### Finding a suitable density among crystals of space group P2/m

The question addressed here is which of 11 crystals of space group P2/m reaches a density of 7.3 g/cm³, allowing a deviation of 0.2 g/cm³. Candidates were calculated singly with PBEsol in GPAW 26.7.0.

The following table gives the previously known mean atomic mass for every candidate.

\begin{tabular}{lr}
\hline
candidate & mean atomic mass (u) \\
\hline
RbKAlGaH8 & 19.11 \\
TaSbO5 & 54.67 \\
LuScF6 & 41.74 \\
MnGaSe2Cl & 63.61 \\
ZrHf2In3C6 & 72.06 \\
TiNbMo2 & 83.17 \\
Al2Cu & 39.17 \\
NiCu & 61.12 \\
WMo5 & 110.60 \\
ZrSi3O8 & 25.29 \\
InCu7O4 & 51.97 \\
\hline
\end{tabular}

Among crystals of space group P2/m, a higher mean atomic mass has in earlier results mostly gone together with a higher density, and the search makes use of this.

The first candidate is TiNbMo2, whose density comes out as 8.7 g/cm³.

The value lies above the target. ZrHf2In3C6, whose mean atomic mass is lower at 72.06 u, is therefore calculated next and gives 9.2 g/cm³.

The result for ZrHf2In3C6 does not follow the expected trend and moves away from the target. The mean atomic mass is therefore only a partial guide, and further candidates are considered. The next candidate is TaSbO5, selected for its lower mean atomic mass of 54.67 u, since the previous value was too high. Its result is 7.4 g/cm³.

The result falls within the tolerance, so this crystal is the one that was looked for, and the search ends after three runs.